Finding a crystal with a set transverse speed of sound among crystals of space group P2/m

One of 13 crystals of space group P2/m is wanted whose transverse speed of sound is 3.857 km/s within 0.050 km/s. The transverse speed of sound comes from SevenNet-l3i5 runs in SevenNet, one crystal per run.

Previous calculations provide the volume per atom for each candidate, shown in the table.

```
candidate	volume per atom (Å³)
Al7Co5Pt2	12.462
GaInSe2	24.468
Mn2CoNi	10.550
FeCo2Ni	11.179
FeCo2Pd	12.558
FeCo2Pt	12.622
Mn3Co2Pt5	14.055
GaInTeSe	27.055
Rb2Cd8As3P3	27.478
Co5Ni	10.856
Fe2CoNi	11.300
GaInAg2O4	13.978
CsLuSeS	30.076
```

Earlier results for crystals of space group P2/m show that those with a larger volume per atom mostly have a lower transverse speed of sound. This guides the choice of candidates.

Co5Ni comes first and gives 2.861 km/s. The result is below the target. We move to a smaller volume per atom and take Mn2CoNi (10.550 Å³), which gives 3.871 km/s. This crystal matches the target value 3.857 km/s, so the search stops after two runs.